Here the goal is a density of 7.256 g/cm³, to within 0.200 g/cm³, among 13 crystals that contain sulfur. I did the calculations one by one with PET-MAD-S 1.6+D3(BJ) in UPET 0.3.1.

For each candidate I already had the mean atomic mass, shown in this table.

| candidate | structure | mean atomic mass (u) |
|---|---|---|
| GaInS2 | P6_3mc | 62.2 |
| MgZn4SeS4 | R3m | 49.3 |
| Sb8Te3Se2S7 | Pm | 87.0 |
| HfSn3SeS7 | P3m1 | 69.8 |
| WMoTeSeS2 | P3m1 | 91.7 |
| W2Se3S | Cm | 106.1 |
| WMoS4 | P-3m1 | 68.0 |
| W4Se7S | P3m1 | 110.0 |
| SbAsTe2S | R3m | 96.8 |
| Zn3SeS2 | P3m1 | 56.5 |
| HfS2 | Pa-3 | 80.9 |
| Sn2SeS3 | P3m1 | 68.8 |
| BeCu2SiSeS3 | Cm | 42.4 |

Among crystals that contain sulfur, a higher mean atomic mass has mostly gone with a higher density in earlier results. I relied on that when picking candidates. For MgZn4SeS4, my first candidate, the density is 4.004 g/cm³. That is too low. The next candidate has a higher mean atomic mass. It is SbAsTe2S, at 96.8 u, and it gives 5.784 g/cm³. To bring the value up, W4Se7S is chosen for its higher mean atomic mass (110.0 u). Result: 8.954 g/cm³. A straight line through the last two results puts the target at a mean atomic mass of about 102.9 u. Of the candidates left, W2Se3S comes nearest with 106.1 u, and it gives 8.812 g/cm³. Short answer: I didn't find one. Based on the results so far and the rule behind the search, the crystal should have a mean atomic mass between 96.8 u and 106.1 u, and I have no untried candidate in that range. For reference, the closest was SbAsTe2S with 5.784 g/cm³.